**Dependence of the film height of GeSnBi4Se8 (single layer) on share of Bi replaced by Sb**

This section determines the share of Bi replaced by Sb at which the film height of GeSnBi4Se8 (single layer) reaches 10.665 Å, within 0.006 Å, using MACE-MPA-0 calculations in MACE. Calculations are available only at the settings 0, 25, 50, 75 and 100 %.

The opening run is made at 0 % and gives 10.686 Å. The value from the first run, made at the end of the available range, is too high. The search accordingly moves to the settings that remain on one side, beginning with 50 %, which gives 10.647 Å.

By a linear estimate through the last two points, the target lies at about 27 %. The next run therefore uses 25 % and gives 10.662 Å. The result therefore matches the target of 10.665 Å within the tolerance, and no further runs are needed.